The aim is to find which of 11 crystals that contain hafnium has a transverse speed of sound of 3.77 km/s, within 0.05 km/s. The transverse speed of sound is calculated for one candidate at a time with PBEsol in the unnamed code.

Values of the volume per atom from earlier calculations are available for the candidates and are summarised below.

```
candidate	structure	volume per atom (Å³)
Hf2Al3Ir	R-3m	16.4
HfGeO4	Pmn2_1	10.9
HfTiPC	P3m1	13.6
HfMo2N3	C2/m	10.4
HfTa2SiC4	P3m1	13.3
Hf2GaC	P6_3/mmc	15.9
Zr2HfSi3N8	P1	11.6
HfO2	Pca2_1	11.0
Hf3SiN4	Pm-3m	11.3
HfTi3Se8	P1	20.7
HfRu2Si2	I4/mmm	15.2
```

Earlier results for crystals that contain hafnium show that those with a larger volume per atom mostly have a lower transverse speed of sound. This was used to guide the choice.

1. The search begins with HfRu2Si2, which gives 2.95 km/s.
2. The value is below the target, and HfGeO4, with a smaller volume per atom of 10.9 Å³, is tried next. It gives 3.75 km/s.

This crystal is therefore the one that was looked for.